At which pressure does the band gap of KLiI2O8 (R-3m) reach 1.808 eV, within 0.020 eV? Calculations with PBEsol in Quantum ESPRESSO answer this. Calculations can only be carried out at the following settings: 0, 2.5, 5 and 7.5 GPa.

The search begins with a run at 0 GPa, which gives 2.094 eV. Next comes 2.5 GPa, which gives 1.924 eV. It is chosen because the first run, made at the extreme setting, gave a value that was too high, so only settings on the opposite side are left to try. The linear estimate from the last two runs is about 4.2 GPa. The closest setting we can use is 5 GPa, and there the result is 1.813 eV. This is within the tolerance of the target, so the search ends here.